We used GPAW with PBEsol to work out which biaxial strain in the (001) plane gave C (diamond) a basal-plane lattice thermal conductivity at 300 K of 2063.35 W/(m K), allowing 30.00 W/(m K) either way. Only the settings -1.6, -0.8, +0.8 and +1.6 % are admissible for the calculations.

At +0.8 %, the starting point, the calculation gave 2223.46 W/(m K). Since the result was too high and one run said nothing about the direction, the next run went at -1.6 %. It came out at 2683.10 W/(m K). Joining the last two results with a straight line pointed to about +1.64 % for the target. The run at +1.6 %, the nearest available setting, gave 2077.09 W/(m K). This was close enough to 2063.35 W/(m K), so no further runs were needed.